# Search among crystals that contain copper for a target mean nearest-neighbour distance

The aim is to find, among 11 crystals that contain copper, one with a mean nearest-neighbour distance of 2.4097 Å, within 0.0200 Å. Candidates are calculated one after the other with PBE in CP2K 2026.2. Candidates, with their mean atomic mass as already known:

| candidate | structure | mean atomic mass (u) |
|---|---|---|
| Cu3Pt7 | C2 | 155.62 |
| GaCuAsCl | I2_12_12_1 | 60.91 |
| BaSrCuTeO2 | P4mm | 74.68 |
| GaCuSe2 | I-42d | 72.80 |
| Cu2Pt | antifluorite | 107.39 |
| CoCuSn2 | P-6m2 | 89.97 |
| CuSe | zinc blende | 71.26 |
| GaCuSi2O6 | C2/c | 28.54 |
| Ca2CuO3 | Immm | 31.95 |
| Al4CuRh | Cmmm | 45.73 |
| AlCuF4 | R-3m | 27.75 |

The choice of the next candidate follows a trend from earlier results for crystals that contain copper: where the mean atomic mass is higher, the mean nearest-neighbour distance is mostly larger as well.

First, BaSrCuTeO2 is calculated. Result: 2.5114 Å. Since the value is above the target, the search moves to a lower mean atomic mass. GaCuAsCl, at 60.91 u, yields 2.4188 Å. The target is met by GaCuAsCl, at 2.4188 Å, after two runs.